The aim is to find the pressure at which the volume per atom of Al3Cu2Ru5 (P2/m) reaches 12.579 Å³, within 0.050 Å³. This is determined by calculations with PBEsol in GPAW. Runs are restricted to the settings 0, 5, 10, 15 and 20 GPa.

At 20 GPa, the first run yields 12.014 Å³. At this stage the result was too low. It is known that pressure lowers the volume per atom. Accordingly, the search moved to 10 GPa, where the calculated value was 12.431 Å³.

Drawing a straight line through the two latest results gives about 6.5 GPa for the target. The run is made at 5 GPa, the nearest available setting, and yields 12.672 Å³. Between the adjacent settings 5 GPa and 10 GPa the calculated value passes the target of 12.579 Å³, but neither result is within the tolerance. Interpolating linearly gives an estimated setting of about 6.9 GPa. The closest result obtained is that for 5 GPa, 12.672 Å³.

The table below lists each run in the sequence in which it was performed.

```
pressure (GPa)  volume per atom (Å³)
20                            12.014
10                            12.431
5                             12.672
```